Here we search 10 films with (100) faces for one with an ionisation energy of 7.859 eV, accepting a deviation of 0.100 eV. The calculations, made one candidate at a time, use PBEsol in GPAW.

Before we begin, it is helpful to see the mean nearest-neighbour distance of each candidate. The values in the table come from earlier calculations.

| candidate | crystal structure | film | mean nearest-neighbour distance (Å) |
|---|---|---|---|
| SiGeO4(100) | Pmn2_1 | 5.6 Å | 1.7255 |
| AlGa2SbAs2(100) | Pmn2_1 | 8.2 Å | 2.4804 |
| ZnCd2Te3(100) | I-4m2 | 9.0 Å | 2.6809 |
| GePbSeS(100) | Pmn2_1 | 10.2 Å | 2.5942 |
| AlNO4(100) | P2_1 | 3.9 Å | 1.4375 |
| CsTlP2S6(100) | Imm2 | 14.2 Å | 2.2884 |
| Sc2GeTe4(100) | I-4m2 | 8.8 Å | 2.7867 |
| MgGeO3(100) | C2/m | 12.4 Å | 1.8237 |
| Sc2GeTe2Se2(100) | Imm2 | 5.6 Å | 2.6076 |
| MgZn4S5(100) | I-4 | 8.6 Å | 2.2222 |

Among films with (100) faces, a larger mean nearest-neighbour distance has mostly gone together with a lower ionisation energy in earlier results. This helps us decide which candidate to try next.

For the first run we choose CsTlP2S6(100), and obtain 5.684 eV. Because this is too low, the next run is for SiGeO4(100), a crystal with a smaller mean nearest-neighbour distance (1.7255 Å). It yields 8.063 eV. If we draw a straight line through the last two results, we expect the target near a mean nearest-neighbour distance of 1.7738 Å. The closest remaining crystal is MgGeO3(100) (1.8237 Å), which yields 7.912 eV. Its value matches the target of 7.859 eV within the tolerance, so this crystal is the one we sought.